Finding the pressure at which Os (hcp) reaches a target volume per atom

At what pressure is the volume per atom of Os (hcp) equal to 13.79 Å³, within 0.01 Å³? We answer with PBEsol runs in ABINIT. We may compute the crystal at 0, 2.5, 5 and 7.5 GPa and at no other setting.

At 7.5 GPa, the first run gives 13.64 Å³. With the value too low and given that pressure lowers the volume per atom, the search moves to 5 GPa. Result: 13.72 Å³. A linear estimate gives about 2.8 GPa. The nearest setting that can be run is 2.5 GPa. It gives 13.79 Å³. This lies within the tolerance, so the search ends after three runs.

The runs are listed below in the order in which they were made.

```
pressure (GPa)	volume per atom (Å³)
7.5	13.64
5	13.72
2.5	13.79
```